**The mean nearest-neighbour distance of TaSN (P4/nmm) as a function of share of S replaced by Se: locating the target**

The question for TaSN (P4/nmm) is at which share of S replaced by Se its mean nearest-neighbour distance reaches 2.32 Å, within 0.01 Å. We are answering it with PBEsol calculations in VASP 6.6.1. Only 0, 25, 50, 75 and 100 % are open to us as settings for the runs.

The first run, at 25 %, gives 2.28 Å.
That is too low, and one run doesn't tell us which way to go, so we tried 0 % next. It gives 2.26 Å.
A straight line through the last two runs reaches the target at about 75 %. The nearest setting we can use is 75 %, which gives 2.32 Å.
With that inside the tolerance, we can stop. The search used three runs altogether.